Using PBEsol in VASP 6.6.1, we look for the biaxial strain in the (001) plane at which the strain normal to the plane of ZrNbF6 (Fm-3m) equals 0.366 % to within 0.050 %. Keep in mind that calculations are available only at -3, -1.5, +1.5 and +3 %, so the answer has to be one of these settings.

We start at −1.5 % and obtain 0.237 %. So far the result is too low. Recall that a crystal that is stretched in a plane usually gets thinner across it. Following that, we try −3 % next and obtain 0.483 %. Neither −3 % nor −1.5 % gives a result within the tolerance, although the target of 0.366 % lies between them and they are adjacent settings. The closest result is the one for −3 %, namely 0.483 %. A straight-line estimate between the two places the target at about −2.3 %.